**A target electron affinity among films with (11-20) faces**

The question is which of 8 films with (11-20) faces has an electron affinity of 3.08 eV, within 0.06 eV. I calculated the electron affinity with HSE06@PBE in GPAW, one candidate at a time. The structures themselves come from an earlier relaxation with LDA, not with the method used here. Earlier calculations give the following band gap for the candidates:

```
candidate	crystal structure	film	band gap (eV)
ZnCdSe2(11-20)	P3m1	8.1 Å	2.76
LiGaO2(11-20)	R-3m	7.2 Å	4.23
CaZrO3(11-20)	P3m1	5.3 Å	4.92
Li2NbBiO6(11-20)	R-3	10.3 Å	2.53
Li2ZrMoO6(11-20)	R-3	5.1 Å	5.33
Al2Ga2In2As5P(11-20)	–	8 Å, P at the surface	1.74
LiNbO3(11-20)	R3c	10.1 Å	5.08
MgSiO3(11-20)	R-3	4.7 Å	5.67
```

Looking at earlier results for films with (11-20) faces, those with a larger band gap tend to have a smaller electron affinity. I used that to pick candidates.

The first calculation is for Al2Ga2In2As5P(11-20). It gives 3.81 eV. That's too high, so next is a crystal with a larger band gap: Li2NbBiO6(11-20), at 2.53 eV. It gives 5.84 eV. Li2NbBiO6(11-20) went in the opposite direction to what the band gap suggested, so the band gap is only a rough guide. Since the result is above the target, I picked a crystal with a larger band gap, Li2ZrMoO6(11-20) with 5.33 eV, and got 2.82 eV. Drawing a straight line through the previous two points, the target should be near a band gap of 5.09 eV. The nearest remaining candidate is LiNbO3(11-20), at 5.08 eV, which gives 3.06 eV. It's within the tolerance, so this is the one. Total: four runs.